Which pressure gives HfTiPb2O6 (I4mm) a lattice parameter a of 5.6785 Å, within 0.0020 Å? Runs with CHGNet 0.3.0 in the chgnet package settle it. The search is limited to 0, 2.5, 5 and 7.5 GPa, as runs at other settings are not possible.

Starting at 0 GPa gives 5.7016 Å. The value so far is too high. Since pressure usually shortens the lattice parameters, the next setting is 5 GPa. It gives 5.6777 Å. That result is close enough to 5.6785 Å. The search stops after two runs. Interpolation puts the exact value of 5.6785 Å at about 4.83 GPa.